### Finding the biaxial strain in the (0001) plane that gives Hf3Se2S4 (P-3m1) a target band gap

At which biaxial strain in the (0001) plane does the band gap of Hf3Se2S4 (P-3m1) come to 1.55 eV, within 0.01 eV? Calculations with HSE06@PBE in GPAW 26.7.0 answer this. For the crystal structures, a prior relaxation with PBE+D3(BJ) was used. At present, the runs are limited to 0, +0.5, +1 and +1.5 %.

The first run, at +1 %, gives 1.47 eV. Too low so far. A single point cannot tell which way the value moves, so another run is made at +0.5 %, giving 1.39 eV. Drawing a straight line through the last two results puts the target near +1.50 %. The closest setting on offer, +1.5 %, gives 1.55 eV. Since this lies within the tolerance of the target, no further runs are needed.